### Finding a crystal with a chosen substitution energy among chlorine-doped crystals

The goal is a substitution energy of 2.86 eV, within 0.20 eV, found among 12 chlorine-doped crystals. The substitution energy of each candidate is calculated in turn with SevenNet-0 in SevenNet 0.13.0.

For reference, the table below gives the distance to the site's neighbours of the candidates, taken from earlier calculations.

| candidate | crystal structure | defect | mean distance to neighbours (Å) |
|---|---|---|---|
| CdS | P6_3mc | Cl-doped, cell of 48 atoms | 2.81 |
| ZrHf2NbN4 | Cmmm | Cl-doped, cell of 32 atoms | 2.49 |
| GaP | zinc blende | Cl-doped, cell of 32 atoms | 2.70 |
| YAgO2 | P6_3/mmc | Cl-doped, cell of 32 atoms | 2.68 |
| Zr3TiO8 | I-42m | Cl-doped, cell of 24 atoms | 2.59 |
| KNbO3 | P4mm | Cl-doped, cell of 40 atoms | 2.56 |
| Li5CuSO2 | P4/mmm | Cl-doped, cell of 36 atoms | 2.79 |
| Ba2HfTaO6 | P4/mmm | Cl-doped, cell of 30 atoms | 2.37 |
| BaSrTa2O6 | P4/mmm | Cl-doped, cell of 40 atoms | 2.33 |
| Ba2SrZr2SnO9 | Cmmm | Cl-doped, cell of 30 atoms | 2.49 |
| NbNO | P2_1/c | Cl-doped, cell of 24 atoms | 2.41 |
| Mn6Ni16P7 | Fm-3m | Cl-doped, cell of 29 atoms | 2.31 |

In earlier results for chlorine-doped crystals, the substitution energy was mostly lower where the distance to the site's neighbours was larger. This helps decide which candidate to try. The search opens with Cl-doped KNbO3, whose substitution energy is 1.96 eV. The last result sits below the target. Next comes Cl-doped ZrHf2NbN4, with its smaller distance to the site's neighbours of 2.49 Å, and it gives 2.96 eV. Cl-doped ZrHf2NbN4 meets the target with 2.96 eV, after two runs.